Which of 12 films that contain potassium has an ionisation energy of 3.864 eV, to within 0.200 eV? The ionisation energy is calculated with HSE06@PBE in GPAW 26.7.0, one candidate at a time. All geometries were taken from earlier relaxations with r2SCAN.

Earlier calculations have provided the band gap for every candidate. These are collected in the following table.

```
candidate,crystal structure,film,band gap (eV)
K2PtBr6(111),Fm-3m,6.1 Å,2.613
KAlMo2O8(10-10),P-3m1,4.9 Å,2.011
KLuS2(11-20),R-3m,6.0 Å,3.052
KBiS2(11-20),R-3m,4.2 Å,3.099
K2SiF6(110),Fm-3m,5.7 Å,8.901
KYS2(11-20),R-3m,8.1 Å,3.664
KAsF6(11-20),R-3,11.1 Å,7.986
KCl(110),rock salt,6.6 Å,5.365
KMgBi(100),P4/nmm,7.3 Å,0.843
CsKF2(110),P4/mmm,11.4 Å,6.246
K4HfCS6(010),Imm2,11.3 Å,2.837
KCSN(010),Pbcm,16.4 Å,5.341
```

In earlier results for films that contain potassium, those with a larger band gap have mostly had a higher ionisation energy, so we choose candidates with this in mind.

The search opens with K2SiF6(110), which gives 10.058 eV. Too high, so a smaller band gap is wanted. We take KAlMo2O8(10-10) (2.011 eV), which yields 7.482 eV. That is too high, so we turn to a crystal with a smaller band gap: KMgBi(100), whose band gap is 0.843 eV. It gives 3.881 eV. So this is the crystal we were seeking, and no further candidates need be examined.